The question for CaSnB2O6 (R-3) is at which pressure its change in volume per atom reaches -3.0 %, within 0.4 %. We are answering it with PET-OMAD-S calculations in UPET. We can carry out the calculations at 4, 8, 12 and 16 GPa, and at no other settings.

First up is the run at 8 GPa, which gives -5.9 %.

This falls short of the target, and a single run gives no direction, so we added a run at 4 GPa. The result is -3.2 %.

This is close enough to the target of -3.0 %, and we stop after two runs.